A hunt through crystals of space group P-6m2 that contain carbon for a given mean nearest-neighbour distance

Can one of 12 crystals of space group P-6m2 that contain carbon reach a mean nearest-neighbour distance of 1.98 Å? A match within 0.02 Å counts. We test candidates one after another with PET-OMat-S, run in UPET.

One property is known from the start: the mean atomic mass. The table lists it for every candidate.

```
candidate	mean atomic mass (u)
Ba2ScAsC	81
NbW2C3	83
ZrVC2	42
NbV4MoC6	39
Ta4AlGeC2	106
KCdCO3F	33
Ta6AlSiC4	99
AlMoC2	37
TaVBe2C2	46
Ti6CrAlC4	35
HfAlWC	100
ZnBC	29
```

A rule of thumb guides the next pick. In earlier results for crystals of space group P-6m2 that contain carbon, those with a higher mean atomic mass mostly have a larger mean nearest-neighbour distance.

The search begins with Ba2ScAsC. The calculation gives 2.81 Å. Too high. ZnBC has a lower mean atomic mass, namely 29 u, so it comes next. It gives 1.95 Å. A linear estimate points to a mean atomic mass near 31 u. The nearest remaining candidate is KCdCO3F, with 33 u. Its result is 1.78 Å. The result for KCdCO3F moved away from the target, against the rule of thumb. So the mean atomic mass is not all that counts. The search goes on. To bring the value up, we need a higher mean atomic mass. TaVBe2C2 has 46 u and gives 1.98 Å. That is close enough to 1.98 Å. The search among the crystals ends here.